Which of the 13 point defects in crystals that contain cobalt has a defect formation energy of 2.411 eV, give or take 0.100 eV? I checked one candidate at a time with PBE calculations in VASP 6.6.1. From calculations done before, the maximum shift of a host atom of each candidate is as follows:

```
candidate    crystal structure                                                      defect  max. shift of a host atom (Å)
Co4Si3Ge                    R3                                Ge vacancy, cell of 31 atoms                          0.124
Al4CoNiRu2                R-3m                         Co-on-Ru antisite, cell of 32 atoms                          0.036
Co3IrSi3Ge                  R3                         Si-on-Ir antisite, cell of 32 atoms                          0.328
La2AlCo2As                P4mm                                Al vacancy, cell of 23 atoms                          0.146
CoSbS                    P2_13                            S interstitial, cell of 25 atoms                          1.508
Co3S4                    Fd-3m                                 S vacancy, cell of 27 atoms                          0.222
CoNiCu4                   R-3m                                Ni vacancy, cell of 23 atoms                          0.147
Co2CuS4                 spinel                         Co-on-Cu antisite, cell of 28 atoms                          0.093
CoAs3                     Im-3                                As vacancy, cell of 31 atoms                          0.424
Fe2Co3Pt3                P-4m2  Co vacancy (next to 4 Co, 4 Fe and 4 Pt), cell of 31 atoms                          0.070
MnCoF4                    Cmm2                         Mn-on-Co antisite, cell of 24 atoms                          0.048
Al6Co2Ni3Ir             I4/mmm                 Al vacancy (14-fold site), cell of 23 atoms                          0.086
CoNi2TeO6                   R3           Te-on-Ni antisite (site 1 of 2), cell of 40 atoms                          0.258
```

The guide here was a trend from earlier results for point defects in crystals that contain cobalt, in which a larger maximum shift of a host atom mostly comes with a higher defect formation energy.

The Mn-on-Co antisite in MnCoF4 came first and gave −1.852 eV. To bring the value up, I chose the S interstitial in CoSbS, with a larger maximum shift of a host atom of 1.508 Å, and it gave 3.334 eV. That is too high, so the next candidate needed a smaller maximum shift of a host atom: the Si-on-Ir antisite in Co3IrSi3Ge, with 0.328 Å. It gave 3.189 eV. The value was above the target. Going to a smaller maximum shift of a host atom meant the Ge vacancy in Co4Si3Ge, at 0.124 Å, which gave 1.702 eV. A linear estimate from the last two results gives a maximum shift of a host atom of about 0.221 Å. The nearest candidate still left was the S vacancy in Co3S4 (0.222 Å), which gave 1.683 eV. With the S vacancy in Co3S4, the value went the wrong way despite the rule of thumb. The maximum shift of a host atom evidently isn't the whole story. Since the result was too low, I moved to a crystal with a larger maximum shift of a host atom, the Te-on-Ni antisite in CoNi2TeO6 (0.258 Å), and got 2.422 eV. Since this is within the tolerance, this crystal is the answer, found after six runs.